This record asks which of 13 crystals of space group Cm that contain phosphorus has a minimum direct gap of 1.2 eV, to within 0.1 eV. The minimum direct gap is calculated for one candidate at a time with HSE06@PBE in GPAW. Geometry relaxation was done separately with PBE, and the resulting structures were used as they stood. The mean atomic mass of each candidate is already known and is listed below.

| candidate | mean atomic mass (u) |
|---|---|
| AlGa3P4 | 45.01 |
| Al2B2PN3 | 18.57 |
| Al2Ga4As3P3 | 54.21 |
| AlGa4As4P | 63.65 |
| Al2Ga2As3P | 56.14 |
| AlGa3As2P2 | 55.99 |
| Ga3In2As2P3 | 68.16 |
| Ga2AsP | 61.34 |
| AlGa5P6 | 46.79 |
| Al6Sb2As3P | 55.10 |
| Ga4As3P | 66.83 |
| Al3GaIn2P6 | 47.18 |
| Ga4InAs4P | 72.44 |

The choice was guided by earlier results for crystals of space group Cm that contain phosphorus: where the mean atomic mass is higher, the minimum direct gap is mostly smaller. First candidate: Al3GaIn2P6, 2.3 eV. As the result exceeds the target, the next candidate has a higher mean atomic mass. Ga3In2As2P3 (68.16 u) yields 1.2 eV. This crystal is therefore the one sought, and the search ends here.